For W6Mo (C2/m), runs with PBEsol in Quantum ESPRESSO 7.5 search for the pressure that brings the lattice parameter b to 4.437 Å, within 0.003 Å. Sampling is restricted to 0, 3, 6 and 12 GPa, with nothing in between.

Starting at 0 GPa yields 4.452 Å. The value so far is too high. Since pressure usually shortens the lattice parameters, the next run moves to 6 GPa, which gives 4.426 Å. A straight line through the last two runs reaches the target at about 3.5 GPa. The nearest available setting, 3 GPa, gives 4.439 Å. This falls within the tolerance, so the search for 4.437 Å ends with three runs.